Search among 16 crystals that contain oxygen for one with a band gap of 2.2 eV, with a tolerance of 0.3 eV. The band gap of each candidate is calculated in turn, with HSE06 in VASP. Before these calculations, all crystal structures had been relaxed with PBEsol.

Below, each candidate with its mean atomic mass, which is known beforehand.

\begin{tabular}{lrr}
\hline
candidate & structure & mean atomic mass (u) \\
\hline
HfTiO4 & P6\_3 & 48.4 \\
NaInW2O8 & P2 & 52.8 \\
Sr2LaBiO6 & P4/mmm & 61.9 \\
NaCuI2O6 & Pc & 43.6 \\
SrMoO3 & I4/mcm & 46.3 \\
Y2ZrO5 & C2/c & 43.6 \\
HfSn3O8 & Pmmm & 55.2 \\
YAl3O6 & R3 & 26.6 \\
Ba2LaVO6 & C2/m & 56.1 \\
CuWPb2O6 & Fm-3m & 75.8 \\
TiNbV2O8 & Pm & 30.9 \\
ScInSi2O7 & C2 & 29.8 \\
Na3AuO & Pm-3m & 56.4 \\
ScGaP2O8 & P-4 & 25.4 \\
TaVP2O10 & Cm & 32.4 \\
MgTiBi2O6 & R-3 & 58.6 \\
\hline
\end{tabular}

Within crystals that contain oxygen, earlier results mostly pair a higher mean atomic mass with a smaller band gap. The selection follows this.

For SrMoO3, the first candidate, the calculated band gap is 0.0 eV. Since this falls short, a candidate with a lower mean atomic mass is chosen: TaVP2O10 (32.4 u), which returns 3.1 eV. The result lies above the target, so the search moves to a higher mean atomic mass. NaCuI2O6, at 43.6 u, gives 2.2 eV. Found it. This crystal meets the tolerance after three runs.